This search looks for the thickness of a film with (001) faces at which the minimum direct gap of MgO (rock salt) equals 4.733 eV, to within 0.004 eV. All runs are done with HSE03 in VASP 6.6.1. Relaxation of the structures was done earlier, using PBEsol. A run can be set up at 6.3, 8.4, 10.5 and 12.6 Å, but not at any other setting.

The search starts at 6.3 Å. The result is 4.598 eV.

An end setting was tried first, and the value it gave lies below the target. The remaining candidates are therefore all on one side. 10.5 Å is next and yields 4.733 eV.

That meets the target within the tolerance, so the search finishes with two runs.